Target: a mean nearest-neighbour distance of 2.350 Å for Si7Ge (Cm), give or take 0.001 Å. The setting to find is the pressure. Calculations are done with PET-MAD-S 1.6 in UPET. The available settings are 0, 0.5, 1, 1.5 and 2 GPa. There are no runs at any other setting.

The first calculation, at 2 GPa, yields 2.342 Å.

The value so far is too low. Since pressure usually brings the atoms closer together, the next setting to try is 1 GPa, on the side that this points to. It gives 2.350 Å. Inside the tolerance. The search finishes after two runs.